We want the biaxial strain in the (010) plane at which WMo (Cmmm) has a maximum zone-centre phonon frequency without LO shift of 257 cm⁻¹, within 1 cm⁻¹. To find it, runs are made with PBE in CP2K. Only the settings -2, -1, 0, +1 and +2 % are available for calculation.

The first run, at 0 %, gives 243 cm⁻¹. The result falls short of the target, but it does not tell us which way to go. A second run at −2 % gives 257 cm⁻¹. Since this is close enough to 257 cm⁻¹, the search ends at this point.